For 9 crystals of three elements, LDA calculations in SIESTA determine the net spin moment per atom one crystal at a time until one matches 0.696 μB within 0.040 μB. The crystal structures come from an earlier relaxation with PBEsol.

Earlier calculations give the density of states near the Fermi level of each candidate, listed below.

```
candidate  structure  DOS within 0.2 eV of the Fermi level (states/eV per atom)
Co2Ni3Pd        P3m1                                                      1.238
FePtB           Ima2                                                      0.767
CrGaCo2      Heusler                                                      1.092
Co2NiRh         Pmm2                                                      1.138
AlCoRu          Cmcm                                                      1.088
SrNiO2          Cmcm                                                      0.484
FeNiPd          Imm2                                                      0.741
CsMn2P2       I4/mmm                                                      0.736
MnCoGe2         C2/m                                                      0.716
```

In earlier results, crystals of three elements whose density of states near the Fermi level is higher mostly show a net spin moment per atom that is larger. The choice of candidates relies on this.

The search begins with FePtB, which gives 0.759 μB. To bring the value down, the next candidate is MnCoGe2, with a lower density of states near the Fermi level of 0.716 states/eV per atom. It gives 0.153 μB. A linear estimate from the last two results places the target near a density of states near the Fermi level of 0.762 states/eV per atom. The closest remaining candidate is FeNiPd, at 0.741 states/eV per atom, which yields 1.226 μB. The result exceeds the target. We pick CsMn2P2, with a lower density of states near the Fermi level of 0.736 states/eV per atom, and obtain 0.679 μB. That matches the target of 0.696 μB within the tolerance, and the search ends after four runs.